Finding the pressure that gives KNaH4N2 (Pm) a chosen band gap

Target: a band gap of 1.91 eV ± 0.02 eV for KNaH4N2 (Pm). Setting varied: pressure. Method: PW91, run in SIESTA. All calculations use structures relaxed earlier with r2SCAN. Only the settings 0, 1.5, 3 and 4.5 GPa are available for runs.

A first run at 1.5 GPa yields 2.02 eV. This is too high, and one run does not show which way to go. A second run at 3 GPa gives 2.12 eV. A linear estimate from the last two runs gives about −0.1 GPa. The next run uses the nearest setting, 0 GPa, and gives 1.90 eV. This matches the target of 1.91 eV within the tolerance, so the search ends after three runs.